Here 17 crystals that contain molybdenum are searched for a longitudinal speed of sound of 5.130 km/s, within 0.100 km/s, with one candidate at a time calculated by PET-OMAD-S in UPET 0.3.1. For each candidate, earlier calculations give the volume per atom shown in the table.

```
candidate          volume per atom (Å³)
TiTaMo2 (P4/mmm)                   15.8
TiMoN2 (P4/mmm)                     9.6
NbMo3 (Fm-3m)                      15.8
NbMoB4 (P6/mmm)                     8.8
Mo6SiGe (Pm-3)                     14.6
W3Mo5N8 (P-6m2)                     9.9
TiAlMo2 (P4/mmm)                   15.3
Ta3MoSe6 (R3)                      19.5
ZrMoN2 (P4/mmm)                    10.7
Ta2WMo2 (C2/m)                     16.2
Hf2NbMoN4 (P-6m2)                  10.7
NbMo3 (R-3m)                       15.8
Ta3Mo3C5N (P2)                     10.6
Hf5TiMo2N4 (C2)                    13.9
V3Mo (Fm-3m)                       13.5
Re6WMo (P-6m2)                     14.9
ZrTiMoN3 (I4mm)                    10.4
```

For crystals that contain molybdenum, earlier results indicate that the longitudinal speed of sound is mostly lower where the volume per atom is larger. The search uses this as a guide.

First comes Ta3Mo3C5N, with a longitudinal speed of sound of 6.851 km/s. With the result above the target, Re6WMo is chosen for its larger volume per atom of 14.9 Å³. It gives 4.686 km/s. By a linear estimate from the last two results, the target corresponds to a volume per atom of about 14.0 Å³. The closest remaining candidate, Hf5TiMo2N4 at 13.9 Å³, gives 5.116 km/s. The crystal thus meets the target within the tolerance, and the search ended.